The question is at which biaxial strain in the (0001) plane the in-plane stress of TaNbCN (P3m1) equals -2.5 GPa, to within 0.5 GPa. It is answered by PBE calculations carried out in VASP. Runs are available only at the following settings: -2.4, -1.2, +1.2 and +2.4 %.

First run: setting +2.4 %, result 3.2 GPa. The current result is too high. It is known that more stretching needs more tensile stress. Accordingly, +1.2 % is chosen next. Result: 2.1 GPa. Assuming a linear dependence between the last two runs gives -3.8 %. The closest setting available, -2.4 %, yields -6.2 GPa. A straight line through the two most recent results crosses the target at approximately -0.8 %. Calculated at -1.2 %: -2.6 GPa. The result agrees with the target of -2.5 GPa within the tolerance. The search is complete after four runs.